I searched for the number of layers at which the band gap of MoSe2 (R3m) is 0.906 eV, give or take 0.040 eV, using optB86b-vdW in VASP 6.6.1. The crystal structures were relaxed with PBE+D3(BJ) before these calculations. For the setting itself, the options are limited to 1, 2, 3 and 4 layers.

First I tried 1 layer and got 1.561 eV. After the first result came back too high at an end of the range, the search could only go one way. 3 layers was next in line and returned 0.897 eV. This lands close enough to the target of 0.906 eV, and the search ended after two runs.